### Dependence of the band gap of TiSi2SnO8 (P3) on pressure

The question addressed was at what pressure the band gap of TiSi2SnO8 (P3) would be 4.324 eV, with a tolerance of 0.005 eV. It was answered by a series of r2SCAN calculations in GPAW. Before these calculations, the structures were relaxed with PBEsol. Only the settings 0, 1.5, 3 and 4.5 GPa were accessible to the calculations.

At 0 GPa, the initial calculation yielded 4.195 eV. Because the opening run sat at an extreme of the range and its result fell short of the target, the search continued from the one side left open. Setting 3 GPa was tried next and yielded 4.339 eV. Since the target fell between the values at 0 GPa and 3 GPa, an intermediate setting, 1.5 GPa, was chosen next. The result was 4.326 eV. This met the target of 4.324 eV within the tolerance, and no further runs were made. Exactly 4.324 eV would be reached, by interpolation between the runs, at about 1.48 GPa.